Among 11 crystals of space group P-3m1, one is sought with a mean nearest-neighbour distance of 2.23 Å, within 0.03 Å. Since each mean nearest-neighbour distance must be calculated with PBE in VASP, the candidates are taken one by one.

The mean atomic mass is already known for each candidate and is listed below.

| candidate | mean atomic mass (u) |
|---|---|
| ScGa3Cu4O8 | 39.8 |
| FeCoSi | 47.6 |
| Ba3Zr2TiO9 | 52.4 |
| NaAlGaAgO4 | 36.4 |
| Ca9GeSn2O3 | 47.9 |
| La2YAl3O9 | 39.4 |
| Y2GaInSe6 | 83.6 |
| MnCo2RuPb2 | 114.7 |
| Ba2SrSn3O9 | 57.5 |
| AlGa2InO6 | 37.7 |
| HfCdCu2O4 | 60.2 |

Among crystals of space group P-3m1, a higher mean atomic mass has mostly been found together with a larger mean nearest-neighbour distance in earlier results. The search makes use of this.

1. Starting with ScGa3Cu4O8, the mean nearest-neighbour distance is found to be 1.91 Å.
2. The value is below the target, which points to a higher mean atomic mass. Accordingly, Ba2SrSn3O9 (mean atomic mass 57.5 u) is calculated and gives 2.25 Å.

The result falls within the tolerance, and the search among the crystals stops here after two runs.